Which of the crystals of space group P-4m2 that contain phosphorus has the wanted lattice parameter a

We are looking for a lattice parameter a of 3.9419 Å, within 0.0300 Å, among 12 crystals of space group P-4m2 that contain phosphorus. The lattice parameter a is calculated for one crystal at a time, with LDA in Quantum ESPRESSO 7.5.

For every candidate the mean atomic mass is already known. Here it is:

```
candidate  mean atomic mass (u)
GaBP2                      35.6
Al3InP4                    40.0
Al2AsP                     40.0
GaInP2                     61.6
Ga2PN                      46.1
GaAlP2                     39.7
In2AsP                     83.9
Al2PN                      24.7
B2PN                       16.7
RbGaCuP2                   56.1
ZrPCl                      52.5
Ga2AsP                     61.3
```

Earlier results for crystals of space group P-4m2 that contain phosphorus show that those with a higher mean atomic mass mostly have a larger lattice parameter a. We use this to guide the choice.

The first candidate is GaBP2. Its lattice parameter a comes out as 3.4469 Å.

Since the result is too low, RbGaCuP2 comes next. Its mean atomic mass of 56.1 u is higher. The calculation gives 3.7697 Å.

Using a linear estimate through the last two points, we aim for a mean atomic mass of about 67.0 u. That leads us to GaInP2, with 61.6 u, and the result is 3.9529 Å.

This crystal meets the target, and we have found it after three runs.